A target minimum direct gap among crystals of three elements

Among 10 crystals of three elements, which one has a minimum direct gap of 1.595 eV? The tolerance is 0.100 eV. Candidates are calculated one after another with HSE06@PBE in GPAW. The crystal structures were relaxed beforehand with PBE. Below, the candidates are listed with their known mean atomic mass.

| candidate | structure | mean atomic mass (u) |
|---|---|---|
| Al2BN3 | Immm | 18 |
| LiPSe2 | Cc | 49 |
| PbZrO3 | P4mm | 69 |
| SiTeO4 | Cmmm | 37 |
| Pb2TeS | C2/m | 144 |
| YAgS2 | R-3m | 65 |
| SrCaH4 | Pmn2_1 | 22 |
| YAl3N4 | Cm | 28 |
| MgNb2O6 | Cmmm | 34 |
| InAlN2 | R-3m | 42 |

Earlier results indicate a rule for crystals of three elements. Those with a higher mean atomic mass mostly show a smaller minimum direct gap. The search relies on this rule.

Candidate one is YAl3N4. Its calculated minimum direct gap is 4.122 eV. This is too high. A crystal with a higher mean atomic mass is next: PbZrO3, with 69 u. It gives 3.741 eV. The target is lower than this result. A candidate with a higher mean atomic mass is therefore chosen. Pb2TeS, at 144 u, gives 1.646 eV. This is the crystal that was looked for. No further candidates need to be checked.